The question here is which of 8 crystals of space group R3m reaches a band gap of 5.5 eV, within 0.2 eV. Candidates are calculated one after the other with HSE06, using VASP 6.6.1. For every candidate, the mean atomic mass is already known. It is given in the following table.

\begin{tabular}{lr}
\hline
candidate & mean atomic mass (u) \\
\hline
KBr & 59.5 \\
RbBr & 82.7 \\
PbS & 119.6 \\
SnSe2 & 92.2 \\
CsCl & 84.2 \\
SnS2 & 60.9 \\
SiTe2 & 94.4 \\
NaI & 74.9 \\
\hline
\end{tabular}

Within crystals of space group R3m, previous results show an opposite trend between the two properties: as the mean atomic mass increases, the band gap mostly decreases. The next candidate is chosen with this in mind. The search begins with SnSe2, which gives 0.0 eV. To bring the result up, the search picks a crystal with a lower mean atomic mass: KBr (59.5 u). It gives 5.5 eV. This crystal fits the search, and no further candidates are needed.